# Identification of a crystal with a given refractive index from among crystals that contain oxygen

From 12 crystals that contain oxygen, a crystal is to be identified whose refractive index is 2.07, within 0.01. The refractive index is obtained one candidate at a time from PBEsol+D3(BJ) calculations in VASP 6.6.1. Before these calculations, the structures were relaxed with r2SCAN.

Earlier calculations provide the band gap for every candidate, as shown below.

| candidate | structure | band gap (eV) |
|---|---|---|
| Al3InO6 | R-3 | 3.77 |
| SrBi2O6 | P-31m | 1.32 |
| MgZnO2 | Pmc2_1 | 2.03 |
| Al2O3 | R-3c | 6.15 |
| Sr2SiGeO6 | Fm-3m | 1.32 |
| MgAl2O4 | spinel | 5.29 |
| Al3GaO6 | R-3 | 4.86 |
| K2BrClO6 | R3m | 4.39 |
| KBrO3 | R3m | 3.75 |
| Ca2SiO4 | I4/mmm | 4.24 |
| AlCuO2 | P6_3/mmc | 1.96 |
| SrSiO3 | cubic perovskite | 2.87 |

Among crystals that contain oxygen, the refractive index has in earlier results mostly fallen as the band gap rises, and the search is guided accordingly.

1. For MgZnO2, the first candidate, the calculation gives 1.93.
2. The value is too low. Taking SrBi2O6 next, whose band gap is 1.32 eV and thus smaller, gives 2.07.

This crystal therefore satisfies the condition, and the search ends after two runs.